**The lattice parameter a of MgSn3O4 (P4mm) as a function of pressure**

We ask at which pressure the lattice parameter a of MgSn3O4 (P4mm) reaches 3.8131 Å, within 0.0009 Å, and answer with r2SCAN+D3(BJ) calculations in VASP 6.6.1. Runs are available at 0, 0.5, 1 and 2 GPa and at no other setting.

Our first run uses 0 GPa and returns 3.8228 Å. The value so far is too high. Since pressure usually shortens the lattice parameters, the search moves to 1 GPa, which gives 3.8131 Å. The value is close enough to the target, so the search concludes after two runs.